Task: among 10 crystals of space group I-4m2, find one whose shear modulus is 96 GPa, within 3 GPa. Candidates are computed one after another. We use PET-MAD-S 1.6 in UPET. Each candidate's mean nearest-neighbour distance was calculated before. The values are listed here.

| candidate | mean nearest-neighbour distance (Å) |
|---|---|
| NbInSi2O8 | 1.704 |
| Al5Sb3As2 | 2.578 |
| MgHg4Te3Se2 | 2.741 |
| AlB2N3 | 1.645 |
| TiCuAgRu | 2.567 |
| CaMgHN | 2.248 |
| Si9Sn | 2.387 |
| Al3Ga2As4P | 2.436 |
| Au4IN | 2.241 |
| ZnCd2S3 | 2.446 |

The choice rests on earlier results for crystals of space group I-4m2. There, a larger mean nearest-neighbour distance mostly comes with a lower shear modulus.

CaMgHN is calculated first. Its shear modulus is 55 GPa.

The result lies below the target. So we move to a smaller mean nearest-neighbour distance. Au4IN, with 2.241 Å, gives 19 GPa.

This result of Au4IN runs against the guide. So the mean nearest-neighbour distance is not the only thing that counts. We go on with the search. Since the value was below the target, the search moved to a smaller mean nearest-neighbour distance with NbInSi2O8, at 1.704 Å, which gave 97 GPa.

NbInSi2O8 meets the target with 97 GPa. The search took three runs.